We are given 14 crystals of space group C2 and wish to find one whose effective hole mass lies within 0.1 mₑ of 3.6 mₑ. The effective hole mass is computed for a single candidate at a time, with PBEsol in Quantum ESPRESSO 7.5. From earlier calculations, the minimum direct gap of each candidate is already known, as listed below.

```
candidate	minimum direct gap (eV)
CsRbTiI3Br3	0.7
AlAgAs2P2	1.2
WSnO5	2.5
Nb2ZnCdS7	0.6
AuAsP2S7	1.1
CaAlInTe2S2	2.2
Al2In5N7	0.5
CdHg2Te3	0.6
AuAsP2O7	2.3
LiV2BiO7	2.5
SiO2	5.8
KLiTa2O6	4.4
SiS2	2.4
AuAsP2Se7	0.7
```

In earlier results for crystals of space group C2, those with a larger minimum direct gap have mostly had a larger effective hole mass, so we choose candidates with this in mind.

For the first candidate, WSnO5, we obtain an effective hole mass of 3.0 mₑ.

The target has not been reached, and so the next choice is KLiTa2O6, with a larger minimum direct gap (4.4 eV). This gives 1.6 mₑ.

The value for KLiTa2O6 lies further from the target than before. The minimum direct gap is evidently not all that counts, and we proceed. Since the value is too low, we choose SiO2, with a larger minimum direct gap of 5.8 eV, and obtain 3.6 mₑ.

With this result we have found the crystal sought, and the search ends.